The task is to find the share of Sc replaced by Al at which YSc4N5 (Immm) has a mean nearest-neighbour distance of 2.02 Å, within 0.01 Å. I use PET-MAD-S 1.6 in UPET for the calculations. Keep in mind that the calculations cover just 0, 25, 50, 75 and 100 %. Values in between were not computed.

At 25 %, the first result is 2.18 Å. Since the result is too high and one run shows no direction, I add a run at 0 %. It gives 2.24 Å. The linear estimate from the last two runs is about 92 %. I use 100 %, the nearest available setting, which gives 2.02 Å. That is within the tolerance, which ends the search.